**Formation energy of crystals that contain strontium and selection of a candidate**

Among 12 crystals that contain strontium, a crystal with a formation energy of −2.979 eV/atom ± 0.100 eV/atom is sought. Candidates are calculated one after another using the unnamed code at the r2SCAN level.

The following values of volume per atom were taken from earlier calculations on the candidates.

```
candidate       structure  volume per atom (Å³)
SrAs2O6             P-31m                 12.47
Sr4Ga2PN             Amm2                 28.58
SrLi2Ta2O7         I4/mmm                 11.81
BaSrNb6O12            R3m                 12.16
Sr3TaIn3Si2O14       P321                 14.45
Sr2CaMgCu4As4        C2/m                 20.21
Sr3CaSi8              R32                 22.86
Sr2Ca2Sb2O           Imm2                 28.37
BaSr3Zr2Sn2O12       I4mm                 14.00
Sr4AlSbO8            C2/m                 13.62
Sr2CaMgF8          I4/mmm                 13.89
SrMnTeO6             P312                 13.45
```

The choice of candidates is guided by earlier results for crystals that contain strontium, in which a larger volume per atom mostly goes with a higher formation energy.

A first calculation for Sr3CaSi8 gave a formation energy of −0.412 eV/atom. To bring the value down, the search moved to a smaller volume per atom: SrLi2Ta2O7, with 11.81 Å³, gave −3.048 eV/atom. This crystal reproduces −2.979 eV/atom within the tolerance and is therefore the one that was looked for.